We look for the pressure that gives GaIn5As6 (P-4m2) a volume per atom of 26.840 Å³, within 0.030 Å³, using r2SCAN calculations in VASP. The settings that can be run are 0, 0.5, 1 and 1.5 GPa, and nothing in between.

Starting at 0 GPa, the result is 27.492 Å³. So far the result is too high, and it is known that pressure lowers the volume per atom. The search therefore continues with 0.5 GPa and obtains 27.271 Å³.

Drawing a straight line through the last two results gives an estimate of about 1.48 GPa. We run at 1.5 GPa, the nearest available setting, and get 26.847 Å³. Since this is within the tolerance, no further runs are needed. In total the search took three runs.